# Finding the pressure for a target lattice parameter c in AlNiCu (Imma)

This run series determines the pressure at which the lattice parameter c of AlNiCu (Imma) reaches 6.5202 Å, within 0.0040 Å. Each run is an HSEsol calculation in the unnamed code. Only the settings 0, 1.5, 3, 4.5 and 6 GPa are available for runs.

At 0 GPa, the first run gives 6.5920 Å.

The value so far is too high. Since pressure usually shortens the lattice parameters, the next setting is taken from the side this points to. That setting is 3 GPa. It gives 6.5547 Å.

A linear estimate from the last two runs puts the target near 5.8 GPa. The closest setting that can be used is 6 GPa. It gives 6.5213 Å.

The result is close enough to the target. The search finishes after three runs.